Using rev-vdW-DF2 in VASP, I searched for the biaxial strain in the (0001) plane at which W2TeSe3 (P3m1) has a band gap of 0.778 eV, within 0.010 eV. Settings other than -0.5, 0, +0.5 and +1 % could not be run, so only those values are covered.

First try: 0 %, which gives 0.821 eV. That is too high, and one run doesn't show which way to go, so the second run is at +1 %. It gives 0.751 eV. Based on a straight line through the previous two runs, about +0.61 % should do it. Running at +0.5 %, the nearest option, gives 0.808 eV. In the end no available setting works. The target, 0.778 eV, lies between the results of the neighbouring settings +0.5 % and +1 %, and both fall outside the tolerance. +1 % is closest, at 0.751 eV, and a straight-line estimate between the two puts the target near +0.76 %.